Problem: for CaCl2 (single layer), which strain along the line at right angles to a shortest lattice vector under uniaxial stress brings the mean nearest-neighbour distance to 2.700 Å within 0.001 Å? Each trial is a PBEsol calculation in GPAW 26.7.0. We may compute the crystal at -3, -1.5, 0, +1.5 and +3 % and at no other setting.

A first run at 0 % yields 2.726 Å. Because stretching a crystal usually moves its atoms apart, a result that is too high calls for −1.5 % next. It gives 2.712 Å. A straight line through the last two runs reaches the target at about −2.8 %. The nearest available setting is −3 %, which gives 2.700 Å. This matches 2.700 Å within the tolerance, which ends the search.